The band gap of Ge4Se3S (Pm) is to be brought to 2.07 eV, within 0.01 eV, by adjusting the strain along [010] under uniaxial stress. All runs use PBE0 in PySCF. The geometries were not optimised in these runs but taken from relaxations performed with r2SCAN+rVV10. The admissible settings are limited to -2, -1, 0, +1 and +2 %.

Starting at 0 %, the value obtained is 2.26 eV. A second run is needed to find the direction, the first value being too high. It is made at +1 % and gives 2.32 eV.

On a linear estimate from the last two runs, about -3.2 % is required. The run at -2 %, closest to this, gives 2.07 eV. This meets the target within the tolerance. The search concludes after three runs.